### Finding the thickness of a film with (11-20) faces at which CdTe (wurtzite) has a given electron affinity

The task is to find the thickness of a film with (11-20) faces at which CdTe (wurtzite) has an electron affinity of 3.27 eV. A deviation of 0.02 eV is allowed. Each run is a calculation with revPBE+D3(BJ), done in CP2K. Before these calculations, the structures had been relaxed with PBE. Calculations are available only at 7, 9.3, 11.7 and 14 Å.

The first run is at 7 Å. It gives 3.11 eV. Step 2. The value from the first run is too low. That run used an end setting, so all remaining settings lie on one side of it. We take 9.3 Å next. The result is 3.26 eV. This is within the tolerance, so the search ends.